The question here is which pressure brings the lattice parameter c of MgCdS2 (R-3m) to 18.2016 Å within 0.0300 Å, and we address it with r2SCAN in GPAW 26.7.0. Because the runs could be performed only at 0, 4, 8 and 12 GPa, the search for the wanted value is restricted to these settings.

At 0 GPa, the initial run gives 18.4919 Å. The value so far was too high. Because pressure usually shortens the lattice parameters, the next run used 8 GPa, which gave 17.9962 Å. A straight line through the last two runs reaches the target at about 4.7 GPa. The nearest available setting is 4 GPa, which gives 18.2219 Å. The value is therefore acceptable, and the search concludes after three runs in total.

The following table summarizes each of the runs described above, listed in the order they were made.

| pressure (GPa) | c (Å) |
|---|---|
| 0 | 18.4919 |
| 8 | 17.9962 |
| 4 | 18.2219 |